Among 10 crystals of space group Cm, one with a band gap of 0.9 eV to within 0.1 eV is sought. Candidates are calculated one after another, using PBEsol in ABINIT 10.8.3.

Earlier calculations give the following values of formation energy for the candidates.

| candidate | formation energy (eV/atom) |
|---|---|
| Al3GaIn2As3P3 | −0.3645 |
| AlGa5N6 | −0.7715 |
| Ga6PN5 | −0.4444 |
| Y2GaN3 | −1.1897 |
| MgZn3Se4 | −0.7863 |
| Al2GaSbP2 | −0.3386 |
| ZrSi5SnC5 | 0.1246 |
| Ga2In2SbAs3 | −0.1507 |
| In4AsP3 | −0.1999 |
| KAgCl2 | −1.1109 |

Within crystals of space group Cm, earlier results associate a higher formation energy mostly with a smaller band gap, which guides the choice.

For the first candidate, ZrSi5SnC5, the band gap comes out as 0.0 eV. This is below the target, so a crystal with a lower formation energy is taken next: Al3GaIn2As3P3, with a formation energy of −0.3645 eV/atom. It gives 1.3 eV. A straight line through the last two results places the target at a formation energy of about −0.2140 eV/atom. Of the remaining candidates, In4AsP3 comes closest, at −0.1999 eV/atom, and gives 0.3 eV. From the last two results, a linear estimate locates the target at a formation energy of about −0.2987 eV/atom. Al2GaSbP2, at −0.3386 eV/atom, is the closest candidate left and gives 0.7 eV. The search ends without a match. Given the results so far and the rule that guided the search, the wanted crystal should have a formation energy between −0.3645 eV/atom and −0.3386 eV/atom, yet none of the untried candidates falls in that interval. The closest result was that of Al2GaSbP2, at 0.7 eV.